We look for the biaxial strain in the (001) plane that brings the band gap of InP (zinc blende) to 0.347 eV, to within 0.010 eV, with PBEsol calculations run in VASP. Only -2, -1, 0, +1 and +2 % are available as settings for the runs.

The first run, at 0 %, gives 0.566 eV. Since one run cannot tell which way lowers the value, the next run is at -2 %, giving 0.587 eV. Since the step went the wrong way, +2 % on the other side is next. It gives 0.345 eV. The result is close enough to 0.347 eV, and the search ends here.